The question is this. At what biaxial strain in the (11-20) plane does the volume per atom of SiGe6Sn (R3m) reach 24.549 Å³, within 0.050 Å³? We answer it with PBEsol calculations in VASP 6.6.1. The available settings are -1, 0, +1 and +2 %. No others can be run.

We start at 0 %. The result is 23.869 Å³. So far the value is too low. Since stretching a crystal usually gives it more volume, the search moves to +1 %. The result is 24.222 Å³. A linear estimate from the last two points puts the target near +1.9 %. We run at +2 %, the closest setting on offer, and get 24.581 Å³. At +2 % the result, 24.581 Å³, is on target. We stop here, after three runs.